We search 13 crystals that contain tin for one with a volume per atom of 24.234 Å³, within 0.800 Å³, computing candidates one by one with PBE in VASP 6.6.1. Below, every candidate appears with its known mean atomic mass.

| candidate | mean atomic mass (u) |
|---|---|
| Zn2SnPb (Pm) | 114 |
| ZnSnN2 (P-6m2) | 53 |
| Mn2GaAg4Sn (R-3m) | 91 |
| SnBi2Te4 (Fmmm) | 150 |
| YFe4Ge2Sn4 (I-42m) | 85 |
| Ba2SrHf4SnO12 (I4/mmm) | 69 |
| Sn2SbI (P4/mmm) | 122 |
| VSnBC (P3m1) | 48 |
| Mn2FeSnC (P4/mmm) | 59 |
| GeSn5N8 (I-4) | 56 |
| Si3GeSn4 (Pmm2) | 79 |
| AgSnN (P6_3mc) | 80 |
| MgCu2SnSe4 (C2/m) | 73 |

For crystals that contain tin, earlier results mostly pair a higher mean atomic mass with a larger volume per atom. Candidates are picked with this in mind.

1. We start with Mn2FeSnC, which gives 11.705 Å³.
2. Below target, so we choose a higher mean atomic mass. Zn2SnPb (114 u) gives 23.131 Å³.
3. A linear estimate based on the last two results gives a mean atomic mass of about 119 u. Of the remaining crystals, Sn2SbI is closest at 122 u, and its result is 33.699 Å³.

In short, no crystal was found for the target of 24.234 Å³ after three runs. Judging by the results and the search rule, the mean atomic mass should lie between 114 u and 122 u, and no candidate left untried lies there. The closest so far is Zn2SnPb's 23.131 Å³.